Screening films that contain niobium by ionisation energy

Goal: among 13 films that contain niobium, one with an ionisation energy of 5.078 eV, within 0.100 eV. Candidates run one by one with r2SCAN in VASP.

The band gap of each candidate is known from earlier calculations.

```
candidate	crystal structure	film	band gap (eV)
NbNiO4(001)	P2/c	7.5 Å	0.365
HfNbO4(100)	P-42_1m	9.6 Å	0.555
MgNb2S4(100)	Pnnm	5.7 Å	0.472
NbVO5(010)	Cm	5.5 Å	2.149
Nb2Cu3O8(001)	P-1	17.3 Å	0.733
NbVBi2O8(100)	I-4m2	3.7 Å	3.689
Nb2O5(010)	Pmmn	13.0 Å	1.720
TaNbAsP(010)	Imm2	3.4 Å	0.169
NbRuSb(110)	half-Heusler	8.7 Å	0.179
Sc2TaNbO8(001)	Immm	3.4 Å	2.570
NbInO4(001)	P2/c	5.1 Å	3.102
HfNbNO3(100)	P2_1	5.0 Å	2.709
Ba2YNbO6(110)	Fm-3m	9.0 Å	2.722
```

Earlier results for films that contain niobium show that those with a larger band gap mostly have a higher ionisation energy. This guides the choice.

Run 1 is NbNiO4(001), with ionisation energy at 7.313 eV.

This is too high, so a crystal with a smaller band gap is taken next: TaNbAsP(010), whose band gap is 0.169 eV. It gives 5.036 eV.

It is within tolerance, so this is the crystal sought.